Among 10 crystals of space group P3m1, we searched for one with a density of 7.84 g/cm³ to within 0.20 g/cm³. Each candidate was calculated in turn with r2SCAN as implemented in VASP 6.6.1.

The following table lists the mean atomic mass, which is known for every candidate.

```
candidate,mean atomic mass (u)
Zn3Cd3SeS5,64.39
ZnHgSeS,94.25
GaBPN,31.38
Zn2Cd2SeS3,66.34
GaInAsN,68.37
AlB2N3,15.10
InTl7Te4,171.32
In2SbP,95.59
TaNbC,95.29
Al3AsPN,33.47
```

Among crystals of space group P3m1, a higher mean atomic mass mostly goes with a higher density, according to earlier results. We use this to guide the search. The first calculation, for In2SbP, gave 5.25 g/cm³. The last result fell short of the target. We therefore moved to a higher mean atomic mass and calculated InTl7Te4 (171.32 u), obtaining 7.97 g/cm³. It is therefore the crystal that was looked for. The search required two runs.